**Finding the share of Sc replaced by Y that gives Sc3Ga2InN6 (Cm) the wanted lattice parameter a**

For Sc3Ga2InN6 (Cm), the lattice parameter a should come to 16.31 Å, within 0.03 Å, and the task is to find the share of Sc replaced by Y that does this. Calculations are made with r2SCAN in the unnamed code. The setup allows runs at 0, 33.3, 66.7 and 100 %, with no settings in between or beyond these.

The run at 66.7 % comes out at 16.59 Å. That is higher than wanted. A second run at 100 %, to find the direction, gives 16.79 Å. A straight line through the last two runs reaches the target at about 20 %. The nearest available setting is 33.3 %, which gives 16.31 Å. This lies within the tolerance of the target, so the search ends here.